Our task is to find a crystal. It should have a minimum direct gap of 3.63 eV, within 0.10 eV. The candidates are 13 crystals of space group P4mm, and we calculate them one by one with r2SCAN+rVV10 in VASP.

For each candidate, the mean nearest-neighbour distance has been calculated before. These values are collected below.

```
candidate  mean nearest-neighbour distance (Å)
MgSn5O6                                   2.15
SnPbO3                                    2.14
MgTiO3                                    1.88
MgCdPb2O4                                 2.18
GeSnS2                                    2.59
BaSrTi2O6                                 2.10
MgSn5S6                                   2.65
GePbO2                                    2.12
MgCdGe2O4                                 2.05
MgSn5Se6                                  2.78
PbTiO3                                    2.01
SrZrO3                                    2.19
MgCdSn2O4                                 2.13
```

The mean nearest-neighbour distance is a good guide here. For crystals of space group P4mm, earlier results show that a larger mean nearest-neighbour distance mostly means a smaller minimum direct gap. We choose candidates with this in mind. The search starts at MgSn5Se6. There the minimum direct gap is 0.48 eV. This result is too low. So we pick a crystal with a smaller mean nearest-neighbour distance. We choose MgCdGe2O4, whose mean nearest-neighbour distance is 2.05 Å. It gives 2.24 eV. The target is higher than this. We move to a crystal with a smaller mean nearest-neighbour distance. That is MgTiO3, at 1.88 Å. The result is 3.63 eV. This is the crystal we were looking for. The search stops here.